For LiH (rock salt), the share of H replaced by I is varied until the shear modulus reaches 20.56 GPa within 1.00 GPa. All runs use LDA in Quantum ESPRESSO. Calculations can be performed at 0, 25, 75 and 100 % only.

At 75 %, the first run yields 17.81 GPa. Too low, but a single run cannot show which way to move. The second run, at 25 %, yields 20.86 GPa. The result matches the target 20.56 GPa within the tolerance, so no further runs are needed.